## In3AsPN (P3m1): finding the biaxial strain in the (0001) plane that gives a chosen volume per atom

This section determines the biaxial strain in the (0001) plane at which In3AsPN (P3m1) attains a volume per atom of 24.548 Å³, with a tolerance of 0.080 Å³. All runs use PBE in CP2K 2026.2. The settings open to calculation are 0, +1.5, +3 and +4.5 %.

A first calculation at 0 % gives 24.030 Å³. At this stage the value is too low. Because stretching a crystal usually gives it more volume, the search moves to +3 %. The result is 25.036 Å³. The last two runs define a straight line. It meets the target at roughly +1.5 %, so the next run is at +1.5 %. The value is 24.529 Å³. The tolerance is satisfied. The search therefore ends.